# Search over share of I replaced by Cl for the band gap of PbI2 (single layer)

The aim was a band gap of 2.453 eV for PbI2 (single layer), with a tolerance of 0.030 eV, reached by varying the share of I replaced by Cl. All runs were done in VASP at the PBEsol level. Runs were available for 0, 16.7, 50, 83.3 and 100 %, and only for these.

The search began at 100 %, which gave 2.955 eV. With the first run at the end of the range and its value too high, only one direction was left to search. The run at 50 % followed and returned 2.662 eV.

A straight line through the last two runs reached the target at about 14 %. The nearest available setting was 16.7 %, which gave 2.518 eV. From the last two runs, a linear estimate placed the target near 2 %. Since 0 % was the closest available setting, it was used, giving 2.444 eV. The result lay within the tolerance of the target, so no further runs were made.